**Finding a crystal with the right elastic constant C44 among crystals that contain oxygen**

Among 8 crystals that contain oxygen, we are looking for one with an elastic constant C44 of 102.49 GPa, within 3.00 GPa. We compute the elastic constant C44 for one crystal after another, using r2SCAN+rVV10 in the unnamed plane-wave code. From earlier calculations, we already know the formation energy of each candidate:

\begin{tabular}{lr}
\hline
candidate & formation energy (eV/atom) \\
\hline
Ca4Bi2O (I4/mmm) & -1.755 \\
La2MnCdO6 (R-3) & -2.849 \\
AgAu3O2 (R-3m) & -0.042 \\
BaHgO2 (R-3m) & -1.794 \\
Sr2HfPbO6 (Fm-3m) & -2.785 \\
Al2O3 (R-3) & -3.291 \\
Pb3BPO3 (P6\_3/mmc) & -1.237 \\
TiSnPb2O6 (P4mm) & -2.130 \\
\hline
\end{tabular}

We can use a trend from earlier results: among crystals that contain oxygen, when the formation energy goes up, the elastic constant C44 mostly goes down. So when the elastic constant C44 should be lower, we pick a candidate whose formation energy is higher.

Starting with AgAu3O2, the elastic constant C44 is 2.60 GPa. As the result falls short of the target, La2MnCdO6, with a lower formation energy of −2.849 eV/atom, is calculated next and gives 32.95 GPa. This is below the target. The next crystal is Al2O3, whose formation energy of −3.291 eV/atom is lower. It gives 103.65 GPa. That matches the target of 102.49 GPa, and we can stop after three runs.